# The biaxial strain in the (100) plane that gives TaNbSb2O10 (Pm) a chosen density

The target is a density of 5.975 g/cm³ for TaNbSb2O10 (Pm), within 0.010 g/cm³. The setting to vary is biaxial strain in the (100) plane. Each run uses PBEsol in VASP 6.6.1. The settings at which a calculation may be performed are restricted to -1.5, -0.75, 0, +0.75 and +1.5 %.

At 0 %, the first run yields 5.840 g/cm³. So far the result was too low. It is known that stretching a crystal usually lowers its density. That pointed to -0.75 % as the next setting. The run gave 5.902 g/cm³. A linear estimate puts the target near -1.63 %. The nearest setting available is -1.5 %. There the result is 5.969 g/cm³. This result is within the tolerance. In total the search used three runs.